I looked among 13 crystals of four elements for a formation energy of -1.7044 eV/atom, within 0.0700 eV/atom. The formation energy was calculated for one candidate after another, with PBEsol in GPAW.

The table below gives the known mean atomic mass of every candidate.

| candidate | mean atomic mass (u) |
|---|---|
| ScAlIn2O6 (P4/mmm) | 39.8 |
| Na2Sr2CS (P-6) | 44.2 |
| Mg2Zn3PbTe6 (P3m1) | 101.5 |
| TiTaNb2Ru4 (Amm2) | 102.4 |
| NaPb2BiO6 (P4mm) | 74.2 |
| ZnHg2TeSe2 (P-3m1) | 125.4 |
| SrGeH2O4 (I-42d) | 28.3 |
| NbCoNiRu (Pmmm) | 77.9 |
| Ti2RuBiO6 (R3) | 50.2 |
| Ag4AuPdSn2 (Pm) | 121.5 |
| TaNbP2O8 (Pm) | 38.6 |
| FeCo2Mo3B3 (Amm2) | 54.9 |
| NaFeAs2O6 (R3) | 32.5 |

For crystals of four elements, earlier results indicate that a higher mean atomic mass mostly goes with a higher formation energy, and I chose the candidates with this in mind. For the first candidate, Na2Sr2CS, the formation energy is -0.2444 eV/atom. The result lies above the target, so the next candidate was SrGeH2O4, with a lower mean atomic mass of 28.3 u. Its result is -1.9171 eV/atom. A straight line through the last two results puts the target at a mean atomic mass of about 30.3 u. Of the remaining candidates, NaFeAs2O6 comes nearest, at 32.5 u. It gives -1.2663 eV/atom. Outcome of the search: no crystal found. Judging from the results and the rule I followed, the mean atomic mass of the wanted crystal should lie between 28.3 u and 32.5 u, yet no remaining candidate has a value there. Closest result: SrGeH2O4, -1.9171 eV/atom.